Matching the net spin moment per atom to a target across films with (11-20) faces

The goal is a net spin moment per atom of 2.22 μB, to within 0.07 μB, among 9 films with (11-20) faces. Candidates are calculated one after another with PBEsol in Quantum ESPRESSO 7.5.

For every candidate, the mean nearest-neighbour distance is already available from previous calculations and is listed below.

```
candidate	crystal structure	film	mean nearest-neighbour distance (Å)
Ni(11-20)	hcp	7.3 Å	2.36
CoNiPt(11-20)	P3m1	3.9 Å	2.38
Co2PBr(11-20)	P-6m2	4.8 Å	2.19
NbMnAs2(11-20)	P-3m1	5.1 Å	2.44
MnBi(11-20)	NiAs type	6.3 Å	2.79
CoAg(11-20)	WC type	5.3 Å	2.40
MnTe(11-20)	wurtzite	6.6 Å	2.66
NbVN2(11-20)	P-6m2	7.1 Å	2.02
MnHgSeS(11-20)	P3m1	4.1 Å	2.38
```

The mean nearest-neighbour distance serves as a guide here, since earlier results for films with (11-20) faces show that a larger mean nearest-neighbour distance mostly comes with a larger net spin moment per atom. NbVN2(11-20) comes first and gives 0.18 μB. Too low, so next comes a crystal with a larger mean nearest-neighbour distance: MnTe(11-20), at 2.66 Å. It gives 2.48 μB. Above the target. Next is NbMnAs2(11-20), whose mean nearest-neighbour distance is smaller at 2.44 Å, with a result of 0.91 μB. The search stops here. To reach the target of 2.22 μB, the crystal should have a mean nearest-neighbour distance between 2.44 Å and 2.66 Å. No untried candidate lies in this window. The nearest value came from MnTe(11-20): 2.48 μB.